We looked among 8 crystals that contain cerium for one whose formation energy came to -2.908 eV/atom, within 0.100 eV/atom, calculating one candidate after another with MACE-MPA-0 in MACE. Earlier calculations had already given the mean nearest-neighbour distance of each candidate, as listed below.

| candidate | mean nearest-neighbour distance (Å) |
|---|---|
| CeTeO (half-Heusler) | 2.9465 |
| CeAsO (P4/nmm) | 2.3641 |
| CeIrSi3 (I4mm) | 2.5158 |
| Ce2LuYO6 (Pm) | 2.2876 |
| CeTi2Ga2Sb (P4mm) | 2.7711 |
| CeNi4Si (Cmmm) | 2.4572 |
| Ce2AlRuO6 (P4/mmm) | 2.0504 |
| CeLuO3 (P3m1) | 2.2704 |

Among crystals that contain cerium, a larger mean nearest-neighbour distance had mostly gone together with a higher formation energy in earlier results. The search made use of this. The calculation for CeLuO3, the first candidate, gave -3.577 eV/atom. The value was too low, pointing to a larger mean nearest-neighbour distance. The next candidate, CeNi4Si with 2.4572 Å, gave -0.591 eV/atom. Joining the last two results with a straight line suggested a mean nearest-neighbour distance near 2.3123 Å. Ce2LuYO6, at 2.2876 Å, was the nearest remaining choice and gave -3.558 eV/atom. Fitting a straight line to the two latest results gave a mean nearest-neighbour distance of about 2.3248 Å. The nearest remaining candidate, CeAsO with 2.3641 Å, yielded -2.186 eV/atom. Here the trail went cold. The wanted crystal, going by the results and the rule that had shaped the search, needed a mean nearest-neighbour distance between 2.2876 Å and 2.3641 Å. Every candidate still waiting to be tried fell outside those bounds. Of all the crystals computed, Ce2LuYO6's value of -3.558 eV/atom had been the closest.